## Finding the share of Al replaced by Ga at which Al2Te5 (C2/m) reaches a target band gap

Question: what share of Al replaced by Ga gives Al2Te5 (C2/m) a band gap of 2.24 eV, within 0.03 eV? The runs below use r2SCAN0 as implemented in VASP. All calculations start from structures relaxed with HSE06+D3. I can run calculations only at the following settings: 0, 25, 50, 75 and 100 %.

I start at 50 % and obtain 1.86 eV. The value is below the target. To find the direction, I run a second point at 25 %, which gives 2.00 eV. The value moved the right way but stopped short, so I try 0 %, further along. It gives 2.26 eV. This result lies within the tolerance of the target, and I stop after three runs.